The question is which pressure gives K4ZnAs2 (R-3m) a lattice parameter a of 5.569 Å, to within 0.007 Å. I answered it with PBEsol calculations in SIESTA 5.4.2. Runs are only available at 0, 0.5, 1 and 1.5 GPa.

The first run, at 0.5 GPa, gives 5.617 Å. Since pressure usually shortens the lattice parameters and the value so far is too high, 1.5 GPa is the next setting to try. It gives 5.525 Å. Drawing a straight line through the last two results gives about 1.02 GPa. At 1 GPa, the closest setting, the result is 5.571 Å. That is within the tolerance, so the search stops here.